**On the share of N replaced by C required for a given mean nearest-neighbour distance of TiN (rock salt)**

This section seeks the share of N replaced by C that brings the mean nearest-neighbour distance of TiN (rock salt) to 2.1222 Å within 0.0020 Å, using a series of r2SCAN+rVV10 calculations in the unnamed code. The set of settings at which calculations were possible is limited to 0, 25, 50, 75 and 100 %.

The starting point is 100 %, for which the calculation returns 2.1604 Å.

A value that is too high at an extreme setting leaves only one direction open. Accordingly, 50 % was examined next, and it gave 2.1337 Å.

A straight line through the preceding two runs meets the target at approximately 28 %. Since 25 % is the nearest setting available, the calculation is made there, giving 2.1231 Å.

The target is thus reached within the tolerance, and the search ends here.